# Search among crystals that contain cadmium for a given elastic constant C12

Target: an elastic constant C12 of 95.4 GPa, within 3.0 GPa. Candidates: 10 crystals that contain cadmium. Method: MACE-MPA-0 in MACE 0.3.16, one candidate at a time. The following table gives the known mean nearest-neighbour distance of the candidates. All values are from earlier calculations.

```
candidate       structure  mean nearest-neighbour distance (Å)
MgCdAg2           Heusler                                2.905
Zn4CdCoAu2           R-3m                                2.603
Zn2Cd2Ge3SnO12         R3                                1.975
ScAl3Cd2O8           R-3m                                1.992
Mg2Zn3CdS6           P3m1                                2.399
Nb4AlCdC2           P-6m2                                2.388
CdRe3Ge2           P6/mmm                                2.629
Be3CdO4             I-42m                                1.755
ZnCd2Ag4Pd           R-3m                                2.805
MgCdO2                R3m                                2.048
```

The choice follows a trend seen in earlier results for crystals that contain cadmium. When the mean nearest-neighbour distance is larger, the elastic constant C12 is mostly lower.

First we calculate Be3CdO4. The elastic constant C12 is 131.6 GPa.

Above the target, so we move to a larger mean nearest-neighbour distance. Nb4AlCdC2 has 2.388 Å and gives 102.7 GPa.

By a straight line through the last two points, the target lies at a mean nearest-neighbour distance near 2.548 Å. We pick Zn4CdCoAu2, with 2.603 Å. It gives 94.7 GPa.

This crystal meets the target of 95.4 GPa. The search ends here.